Finding the biaxial strain in the (0001) plane at which Ag2O (CdI2 type) reaches a wanted mean nearest-neighbour distance

At which biaxial strain in the (0001) plane does the mean nearest-neighbour distance of Ag2O (CdI2 type) reach 2.320 Å, within 0.001 Å? We answer this with PET-MAD-S 1.6 calculations in UPET. Runs can be performed at 0, +1.5, +3 and +4.5 %, but not at any intermediate setting.

We start at 0 %, which gives 2.309 Å.

The result so far is too low. Since stretching a crystal usually moves its atoms apart, we move to +3 %, which gives 2.320 Å.

That result meets the target of 2.320 Å within the tolerance, and we stop after two runs.